### Finding the biaxial strain in the (0001) plane at which ZrTa3Nb4N8 (P3m1) reaches a target density

Calculations with r2SCAN in VASP 6.6.1 were used to determine the biaxial strain in the (0001) plane at which ZrTa3Nb4N8 (P3m1) attains a density of 10.910 g/cm³, within 0.020 g/cm³. Within this study, runs can be made at -1, -0.5, 0, +0.5 and +1 % and at no other setting.

A first calculation at 0 % results in 10.744 g/cm³.

At this stage the result was too low. It is known that stretching a crystal usually lowers its density, so −1 % was chosen next, giving 10.907 g/cm³. This lies within the tolerance, and the search for 10.910 g/cm³ ended after two runs.